## NbWS4 (P-6m2): solving for the biaxial strain in the (0001) plane at a given volume per atom

The task is to find the biaxial strain in the (0001) plane that puts the volume per atom of NbWS4 (P-6m2) at 18.37 Å³, with a tolerance of 0.03 Å³. We calculate with PBE+D3(BJ), using the unnamed code. The available settings are -1, -0.5, 0, +0.5 and +1 %. There are no runs at any other setting.

Starting point: 0 %, which gives 18.04 Å³. We know that stretching a crystal usually gives it more volume. With the current value too low, that points to +0.5 %, and the run there gives 18.21 Å³. A linear estimate from the last two runs gives about +0.97 %. The closest available setting is +1 %, and it gives 18.37 Å³. That is close enough to 18.37 Å³, within the tolerance, so the search ends after three runs.